Among 12 crystals that contain magnesium, the aim is to find one whose band gap equals 7.0 eV to within 0.4 eV. Candidates are calculated one after another with G0W0@LDA in ABINIT. The structures were taken from an earlier relaxation with PBE.

For all candidates, the mean atomic mass is already available, as listed below.

```
candidate,structure,mean atomic mass (u)
CaMgAsBr,Pmm2,55
RbMgF3,cubic perovskite,33
MgO,rock salt,20
MgS2,R-3m,29
MgO,wurtzite,20
BaMg2Bi2,P-3m1,121
KMgF3,cubic perovskite,24
MgCl2,rutile,32
Mg2PBr,P3m1,40
BaMg2P2,P-3m1,50
MgS,zinc blende,28
KMgAs,P4/nmm,46
```

For crystals that contain magnesium, earlier results indicate that the mean atomic mass and the band gap mostly move in opposite directions: a higher mean atomic mass tends to accompany a smaller value of band gap. The choice of candidates follows this.

Starting with BaMg2P2, the band gap is found to be 1.9 eV. The result lies below the target. The search therefore moves to MgO (rock salt), whose mean atomic mass is lower at 20 u, and obtains 7.2 eV. This crystal matches the target 7.0 eV, so the search stops here after two runs.